Among 10 crystals that contain niobium, one with an electronic permittivity of 4.930, within 0.030, is sought. The electronic permittivity is calculated for one candidate after another with r2SCAN+D3(BJ)-ATM in the unnamed plane-wave code. Values of the band gap, obtained in earlier calculations, are given for each candidate in the following table.

```
candidate,band gap (eV)
KNbO3 (R3m),2.691
Y2TaNbO8 (C2),4.163
NbAlO4 (Pbcn),3.217
NaNbO3 (R3m),2.827
Nb2O5 (C2/m),2.722
Sr2NbAlO6 (Fm-3m),3.508
Ba3Nb2O8 (R-3m),5.293
RbKNb2O6 (R3m),2.836
NbCu3Se4 (P-43m),1.526
Sr2LaNbO6 (Fm-3m),3.637
```

For crystals that contain niobium, a larger band gap has mostly been found together with a lower electronic permittivity. The next candidate is chosen on this basis.

For Y2TaNbO8, taken first, the electronic permittivity is found to be 4.397. The result falls short of the target, and a candidate with a smaller band gap is therefore chosen, namely Sr2LaNbO6 (3.637 eV). It yields 4.233. Against the rule of thumb, the result for Sr2LaNbO6 lies further from the target, so other factors besides the band gap must play a role. The search continues. As the value is too low, RbKNb2O6 is calculated next, its band gap being smaller at 2.836 eV. The result is 4.846. A straight line through the last two results places the target at a band gap of about 2.726 eV. Of the remaining candidates, Nb2O5 comes nearest (2.722 eV) and gives 4.735. The value obtained for Nb2O5 does not follow the expected tendency and moves away from the target. The band gap alone is thus not decisive, and the search proceeds. As the value is too low, KNbO3 is calculated next, its band gap being smaller at 2.691 eV. The result is 4.932. The crystal sought is thus found after five runs.